The task is to find which of 16 crystals that contain oxygen has a formation energy of −1.030 eV/atom, to within 0.100 eV/atom. Calculations with r2SCAN+D4 in the unnamed code give the formation energy of one candidate at a time. The following table reports the volume per atom of each candidate as known from earlier calculations.

| candidate | volume per atom (Å³) |
|---|---|
| NaH3SeO5 (Cc) | 11.31 |
| Ba2Sr2P2O (I4/mmm) | 28.29 |
| Zn2AlAgS2O2 (Fmm2) | 15.66 |
| Ba2Cu2O3 (C2/m) | 20.89 |
| NaAlO2 (R-3m) | 9.31 |
| Rb2IBrO6 (R3m) | 18.12 |
| Zn2AlAgO4 (I-42m) | 12.00 |
| Na3InO2 (Pmmm) | 16.88 |
| CsS2O6 (R-3m) | 11.00 |
| GaCuSiO4 (Cc) | 11.13 |
| Ga2O3 (R-3c) | 9.56 |
| Bi2SBr2O (P-4m2) | 23.61 |
| Cu8Se3O (F-43m) | 20.17 |
| LaO2 (I4/mmm) | 13.54 |
| LiAlO2 (R-3m) | 7.92 |
| InAu3O2 (Cmme) | 18.72 |

Among crystals that contain oxygen, a larger volume per atom mostly goes with a higher formation energy, as earlier results show. The search uses this to pick candidates.

1. The first candidate is GaCuSiO4, and its formation energy is −1.985 eV/atom.
2. Too low, so we pick a crystal with a larger volume per atom. The choice is Na3InO2, at 16.88 Å³, which gives −1.042 eV/atom.

This crystal is the one the search looks for, so the search ends.